## A target electron affinity among films that contain fluorine

I searched 11 films that contain fluorine for an electron affinity of 2.98 eV, allowing 0.10 eV either way, calculating one candidate at a time with PBEsol in Quantum ESPRESSO.

For reference, this table shows the band gap of each candidate from earlier calculations.

```
candidate        crystal structure                   film  band gap (eV)
LaSeF(11-20)              P6_3/mmc                  8.4 Å            2.0
Li2PtF6(001)              P4_2/mnm                  4.6 Å            2.3
Cs2PdF6(110)                 Fm-3m                  9.5 Å            2.0
YF3(10-10)                   P-3m1                 10.2 Å            7.0
ZrSiN2F2(010)                 Fdd2                  7.4 Å            2.7
BaZnF4(110)                 Cmc2_1                  4.0 Å            4.9
CaLiAlF6(11-20)               P312                  7.5 Å            6.3
ZnPbPF(100)                 P4/nmm                  4.0 Å            1.4
NaAsF6(001)                      –  8 Å, F at the surface            5.2
SrClF(11-20)              P6_3/mmc                  8.2 Å            5.3
Li2MnO2F(010)                   Cc                 13.1 Å            0.3
```

I chose candidates using a trend from earlier results for films that contain fluorine. Within this group, a larger band gap is mostly accompanied by a smaller electron affinity.

For the first candidate, Li2MnO2F(010), I obtained 3.76 eV.

Since the result was too high, the next candidate needed a larger band gap. I chose LaSeF(11-20), with 2.0 eV, and got 3.00 eV.

Since this result is within the tolerance, I stopped here. This is the crystal the search was for.